**Effect of thickness of a film with (110) faces on the minimum direct gap of Li2O (antifluorite), with a target value in view**

Using PW91 in GPAW, I look for the thickness of a film with (110) faces at which Li2O (antifluorite) reaches a minimum direct gap of 3.156 eV, within 0.010 eV. All calculations start from structures relaxed with PBE. Runs are available at 4.9, 8.2, 11.5 and 14.7 Å and at no other settings.

Starting at 8.2 Å, I get 3.353 eV. That is too high, and one run does not show which way to go, so I try 14.7 Å. It gives 3.428 eV. Wrong direction. I switch to 4.9 Å on the other side and get 3.156 eV. That is within the tolerance, so the search ends here.